# Candidates from crystals of space group C2/m with a target longitudinal speed of sound

Among 12 crystals of space group C2/m, a longitudinal speed of sound of 7.5 km/s (tolerance 0.1 km/s) is sought. Each candidate is calculated in turn with PBEsol using the unnamed code.

From earlier calculations, the volume per atom values are as follows.

<table>
<tr><th>candidate</th><th>volume per atom (Å³)</th></tr>
<tr><td>In2IBr</td><td>32.61</td></tr>
<tr><td>SrTaNO2</td><td>13.05</td></tr>
<tr><td>Y2InCu3O6</td><td>14.64</td></tr>
<tr><td>Ti2Co3PtIr2</td><td>12.84</td></tr>
<tr><td>ScZn2Al2InO8</td><td>10.83</td></tr>
<tr><td>Ba2SrSi6</td><td>23.93</td></tr>
<tr><td>Ba2TaBiO6</td><td>15.52</td></tr>
<tr><td>NiCuPd2Sn4</td><td>18.60</td></tr>
<tr><td>Sc2Se3</td><td>23.40</td></tr>
<tr><td>GdGa3O6</td><td>12.48</td></tr>
<tr><td>HfZn3Al2Ga</td><td>17.54</td></tr>
<tr><td>Mg2VO3</td><td>9.32</td></tr>
</table>

Trend from earlier results, limited to crystals of space group C2/m: larger volume per atom, mostly lower longitudinal speed of sound. Candidates are picked accordingly.

1. First calculated: Ba2TaBiO6, at 4.9 km/s.
2. Since the value is below the target, a candidate with a smaller volume per atom follows: Mg2VO3, at 9.32 Å³. Result: 8.6 km/s.
3. A straight line through the last two results puts the target at a volume per atom of about 11.16 Å³. Of the remaining candidates, ScZn2Al2InO8 comes nearest, with 10.83 Å³. It gives 7.3 km/s.

After three runs, no match was found. The results so far and the rule that guided the search place the wanted volume per atom between 9.32 Å³ and 10.83 Å³, and no untried candidate falls in that range. The closest result was that of ScZn2Al2InO8, at 7.3 km/s.